### Finding a crystal with a set formation energy among crystals of space group Ama2

I searched 10 crystals of space group Ama2 for one with a formation energy of -1.130 eV/atom, allowing 0.040 eV/atom either way. The formation energy of each candidate came from a separate PBE+U calculation in VASP.

Earlier calculations give the volume per atom for every candidate, listed here:

```
candidate    volume per atom (Å³)
V3MnO4F4                     11.6
V3NiO4F4                     11.4
Cr2PbO4                      16.7
Ni2Ag2Si2O7                  13.1
EuCdGeSe4                    28.8
V3Fe2PbO8                    15.4
V2AgAuO4                     13.0
Fe2PbSb3O8                   16.4
Na2Ni2Si2O7                  12.8
Mn2PbSb3O8                   16.9
```

The choice is guided by earlier results for crystals of space group Ama2: in those, a larger volume per atom mostly came with a higher formation energy.

The first candidate is V3NiO4F4, and its formation energy comes out at -2.603 eV/atom. Since the value falls short, the next candidate is EuCdGeSe4, whose volume per atom of 28.8 Å³ is larger. The result is -1.155 eV/atom. That is close enough to -1.130 eV/atom, so the search stops with this crystal.